## Which thickness of a film with (11-20) faces gives AlBPN (P3m1) the wanted ionisation energy

Calculations with r2SCAN in VASP serve to determine the thickness of a film with (11-20) faces at which AlBPN (P3m1) reaches an ionisation energy of 5.100 eV, within 0.020 eV. The accessible settings are limited to 6.3, 7.9, 9.5 and 11.1 Å, and no intermediate values can be run.

The search starts at 9.5 Å, which gives 5.175 eV. This is too high, and one run does not show which way to go, so a second run is made at 7.9 Å. It gives 5.338 eV. A run on the other side, at 11.1 Å, follows because the last step led away from the target. It gives 5.104 eV. This is within the tolerance of the target, and the search ends.